### Search for a target mean nearest-neighbour distance among crystals of two elements

Among 10 crystals of two elements, one with a mean nearest-neighbour distance of 2.455 Å within 0.020 Å is sought. Each candidate is calculated separately using r2SCAN in GPAW. The table lists the mean atomic mass of the candidates, which is already available.

| candidate | structure | mean atomic mass (u) |
|---|---|---|
| ZnTe | P6_3mc | 96.5 |
| Ge5C | I-4m2 | 62.5 |
| CaH2 | rutile | 14.0 |
| TaNb | R-3m | 136.9 |
| WAs2 | I4/mcm | 111.2 |
| KSb2 | C2/m | 94.2 |
| HfO2 | rutile | 70.2 |
| Zn3P2 | Pn-3m | 51.6 |
| Si7Ge | P3m1 | 33.7 |
| PtSn2 | fluorite | 144.2 |

The choice was guided by earlier results for crystals of two elements, in which a higher mean atomic mass mostly comes with a larger mean nearest-neighbour distance.

The first candidate is CaH2, with a mean nearest-neighbour distance of 2.237 Å.

The result is too low, so a crystal with a higher mean atomic mass is chosen next: Si7Ge, with 33.7 u. It gives 2.365 Å.

A straight line through the last two results puts the target at a mean atomic mass of about 47.6 u. Of the crystals left, Zn3P2 comes nearest, at 51.6 u, and gives 2.442 Å.

The search ends here, as this crystal fits the target. In total, three runs were made.